To find the strain along [0001] under uniaxial stress at which the volume per atom of ZnCdSeS (P3m1) comes to 23.798 Å³ (within 0.020 Å³), I did a series of PBEsol calculations with VASP 6.6.1. Only 0, +1.2, +2.4 and +3.6 % are available as settings for these runs.

First I tried +2.4 % and got 23.695 Å³. With the current value too low, and given that stretching a crystal usually gives it more volume, the sensible next step was +3.6 %. It produced 23.809 Å³. With that, the target of 23.798 Å³ is met within the tolerance, and the search is done. Interpolating between the runs, exactly 23.798 Å³ would be reached at about +3.48 %.